The question here is which of 10 crystals that contain arsenic has a bulk modulus of 152.29 GPa to within 4.00 GPa. We calculate the bulk modulus candidate by candidate with r2SCAN, using VASP.

The following table collects the volume per atom for each candidate, as obtained in earlier calculations.

```
candidate           volume per atom (Å³)
HfAs (rock salt)                    19.6
Al6Sb5As (P-62m)                    22.5
Al2GaSbAs2 (P3m1)                   25.0
Al4SbAs3 (P-43m)                    24.4
CuAsN2 (I-42d)                      11.1
Ga3SbAsP (P3m1)                     23.8
In2CdSnAs3P (Cm)                    27.7
NbAs (rock salt)                    18.1
CdSnAs2 (R-3m)                      22.8
Al3CuAs2S2 (P-4m2)                  20.5
```

We are guided by earlier results for crystals that contain arsenic, in which a larger volume per atom mostly came with a lower bulk modulus. The search starts with Al3CuAs2S2, which gives 81.52 GPa. Being below the target, this calls for a candidate with a smaller volume per atom. CuAsN2, at 11.1 Å³, gives 171.37 GPa. To bring the result down, we pick a crystal with a larger volume per atom, namely NbAs (18.1 Å³), and obtain 153.74 GPa. That result lies within the tolerance, which makes this crystal the one sought. The search took three runs in total.